Suppose we want a crystal with an effective hole mass of 1.376 mₑ, give or take 0.050 mₑ, among 11 crystals that contain zinc. We calculate the effective hole mass of the candidates one by one with PBE, using the unnamed plane-wave code.

The following table gives, for each candidate, the band gap found in earlier calculations.

<table>
<tr><th>candidate</th><th>structure</th><th>band gap (eV)</th></tr>
<tr><td>ScZnGaO4</td><td>Imma</td><td>2.573</td></tr>
<tr><td>Mg2Zn3CdSe5S</td><td>P3m1</td><td>1.115</td></tr>
<tr><td>ZnSnP2</td><td>I-42d</td><td>0.682</td></tr>
<tr><td>Ba4ZnCd3Se4O4</td><td>Pm</td><td>0.624</td></tr>
<tr><td>Ti2ZnGeO6</td><td>R3</td><td>1.577</td></tr>
<tr><td>ZnBe3Te2SeS</td><td>Cm</td><td>1.575</td></tr>
<tr><td>TiZnO3</td><td>C2/m</td><td>1.978</td></tr>
<tr><td>Mg4Zn2CdO7</td><td>C2/m</td><td>1.491</td></tr>
<tr><td>Zn2CrAl3S8</td><td>R-3m</td><td>1.399</td></tr>
<tr><td>Mg2ZnCdTe4</td><td>P1</td><td>1.339</td></tr>
<tr><td>Sc3Zn2GaO8</td><td>R-3m</td><td>2.871</td></tr>
</table>

Among crystals that contain zinc, earlier results show that the effective hole mass is mostly larger when the band gap is larger. This guided which candidate we tried.

We begin the search with TiZnO3 and obtain an effective hole mass of 0.842 mₑ.

This is too low, so we next take a crystal with a larger band gap: ScZnGaO4, whose band gap is 2.573 eV. It gives 1.337 mₑ.

This crystal fulfils the target of 1.376 mₑ. It is the one we were looking for, found after two runs.